The biaxial strain in the (100) plane is sought at which ZnCoPt2O4 (P2/m) has a density of 10.96 g/cm³, to within 0.02 g/cm³. The density is calculated with PBE using CP2K. Runs can be performed at -3, -2, -1 and 0 %, and at no other setting.

The search starts at 0 %, with a result of 10.74 g/cm³.

It is known that stretching a crystal usually lowers its density. As the value was too low, the search moved to −2 %, and the result was 10.96 g/cm³. The deviation from the target is within the tolerance. The search therefore ends.